The task is to find the strain along [110] under uniaxial stress at which the mean nearest-neighbour distance of SrB6 (Pm-3m) reaches 1.9007 Å, within 0.0008 Å. Calculations with r2SCAN in VASP 6.6.1 answer it. Only -2.25, -1.5, -0.75 and 0 % can be used. Other settings are not available for runs.

The search starts at -2.25 %. The result is 1.8843 Å. The value so far is too low. It is known that stretching a crystal usually moves its atoms apart. The next setting is therefore -0.75 %. It gives 1.8948 Å. A linear estimate from the last two runs points to about +0.09 %. The closest setting that can be used is 0 %. The result there is 1.9005 Å. That is close enough to 1.9007 Å. No further runs are needed.